The question addressed is which biaxial strain in the (001) plane gives ZrHfNi2Si4 (Pm) a density of states near the Fermi level of 0.303 states/eV per atom to within 0.004 states/eV per atom. The answer comes from a series of LDA calculations in VASP. Runs are possible only at the following settings: -3, -1.5, 0, +1.5 and +3 %.

At 0 %, the starting point, the result is 0.273 states/eV per atom.

Because the result is too low and one run cannot tell which way to go, +1.5 % is tried as a second setting, giving 0.303 states/eV per atom. The value is close enough to the target, and the workflow ends the search at this point.